**Tuning the mean nearest-neighbour distance of Co3Rh (Pmm2) by strain along [001] under uniaxial stress**

Co3Rh (Pmm2): vary strain along [001] under uniaxial stress until the mean nearest-neighbour distance is 2.5187 Å (tolerance 0.0020 Å). Calculated with MACE-MPA-0 using MACE. Runs are available only at -3, -1.5, 0, +1.5 and +3 %.

Initial setting 0 %, result 2.5119 Å.

+3 % was chosen next because stretching a crystal usually moves its atoms apart and the value so far is too low. It gives 2.5230 Å.

Estimate by straight line: +1.8 %. Next run at +1.5 %: 2.5178 Å.

The result is close enough to 2.5187 Å. Search ends.